The band gap of crystals of space group I-4m2 and a search for a target value

Using LAK in VASP 6.6.1, I calculate the band gap of one candidate at a time until one of 11 crystals of space group I-4m2 reaches 1.019 eV, within 0.200 eV. The geometries were fixed in advance by a relaxation with LDA, and these calculations used them as they were. As a guide, here is the known mean atomic mass of each candidate.

```
candidate   mean atomic mass (u)
ScTaSi2O8                  34.17
LiLaP2O7                   29.07
LiLaSb2O7                  45.58
LuTaSi2O8                  45.01
LaGa3Cu                    82.33
YTaSi2O8                   37.83
LiLaNb2O7                  40.33
LaGa3Au                   109.01
TaNbB2O8                   35.29
Al2InSb2As                 81.20
LiLaBi2O7                  61.44
```

For crystals of space group I-4m2, earlier results suggest that the band gap is mostly smaller where the mean atomic mass is higher. I let this guide the search.

For YTaSi2O8, the first crystal I calculate, the result is 4.236 eV. The result lies above the target. Next I take Al2InSb2As, with a higher mean atomic mass of 81.20 u, and obtain 1.124 eV. With this crystal I have found the one with 1.019 eV, after two runs in all.